The aim is to find, among 10 crystals that contain silver, one whose mean nearest-neighbour distance equals 2.7635 Å within 0.0300 Å. Candidates are calculated one at a time with PBE, using Quantum ESPRESSO 7.5. The candidates and their known mean atomic mass are as follows.

| candidate | structure | mean atomic mass (u) |
|---|---|---|
| TaNbAg2O6 | P4/m | 58.56 |
| CuAgAu2Sn2 | Immm | 133.80 |
| AgPd3 | Cu3Au type | 106.78 |
| CuAg2TeS3I | Cm | 78.75 |
| Na7AgO4 | R-3m | 27.73 |
| Sr2AgO4 | I4/mmm | 49.59 |
| CoCuAg2 | P-6m2 | 84.55 |
| Sr2NbAgO6 | Fm-3m | 47.20 |
| KAg2AsO4 | I-42m | 49.22 |
| Sc2AgSn | F-43m | 79.12 |

Earlier results for crystals that contain silver link a higher mean atomic mass to a larger mean nearest-neighbour distance in most cases, and the candidates are chosen accordingly.

TaNbAg2O6 is calculated first and gives a mean nearest-neighbour distance of 2.1157 Å. Since the result falls short of the target, the next candidate has a higher mean atomic mass. This is CuAgAu2Sn2 (133.80 u), which gives 2.7722 Å. The search is thus complete after two runs, with this crystal as the result.